**The biaxial strain in the (110) plane at which LiZnN (half-Heusler) reaches a desired density**

At which biaxial strain in the (110) plane does the density of LiZnN (half-Heusler) reach 4.751 g/cm³, within 0.007 g/cm³? Calculations with CHGNet 0.3.0 in the chgnet package answer this. Only the settings -0.8, 0, +0.8 and +1.6 % are available for calculation.

At +1.6 %, the calculation returns 4.736 g/cm³. The value so far is too low. Since stretching a crystal usually lowers its density, the next run moves to 0 %, which gives 4.799 g/cm³.

With 0 % and +1.6 % on either side of the target, we choose +0.8 % between them and obtain 4.771 g/cm³. Between +0.8 % and +1.6 %, which are adjacent settings, the result passes through 4.751 g/cm³ somewhere, but neither setting lands close enough. +1.6 % gets nearest, at 4.736 g/cm³. A straight-line estimate places the crossing at about +1.26 %.